## Which share of N replaced by C gives YAl2InN4 (P-42m) the gap between filled and empty levels we want

For YAl2InN4 (P-42m), I look for the share of N replaced by C at which the gap between filled and empty levels comes to 3.173 eV, within 0.050 eV, using PBE0@PBE in GPAW. The geometries are those relaxed with PBEsol, a separate step with another method. Keep in mind that the setup allows 0, 6.25, 12.5 and 25 % and nothing else.

The first result, at 25 %, is 2.204 eV. A value below the target came from the very first run, which used an extreme setting. Only the settings on the opposite side are left, and 12.5 % is tried next, giving 2.588 eV. The last step goes the right way but not far enough, so I move on to 0 %. It gives 3.149 eV. It falls within the tolerance, which ends the search after three runs.